# The strain along [100] under uniaxial stress needed for a chosen uniaxial stress in SrO2 (I4/mmm)

For SrO2 (I4/mmm), which strain along [100] under uniaxial stress brings the uniaxial stress to 2.682 GPa, within 0.300 GPa? We calculate it with r2SCAN, using the unnamed plane-wave code. The settings we can actually compute are -2, -1, +1 and +2 %, and no others.

Run one, at +1 %: 1.470 GPa. The value so far is too low. Since more stretching needs more tensile stress, the next setting to try is +2 %, and it gives 2.877 GPa.

That lands within the tolerance around the target 2.682 GPa, and we stop. Between the runs, a setting of about +1.86 % would hit 2.682 GPa exactly.